Search over biaxial strain in the (11-20) plane for the target mean nearest-neighbour distance of HgSiN2 (P3m1)

At which biaxial strain in the (11-20) plane does the mean nearest-neighbour distance of HgSiN2 (P3m1) reach 1.868 Å, within 0.001 Å? We answer this with PBE calculations in the unnamed code. Only the settings -2.4, -1.2, 0, +1.2 and +2.4 % are available for runs.

At 0 %, the first calculation yields 1.863 Å.

The current result is too low, and stretching a crystal usually moves its atoms apart. The next run therefore uses +2.4 % and yields 1.868 Å. The run at +2.4 % gives 1.868 Å, which meets the target of 1.868 Å. The search takes two runs.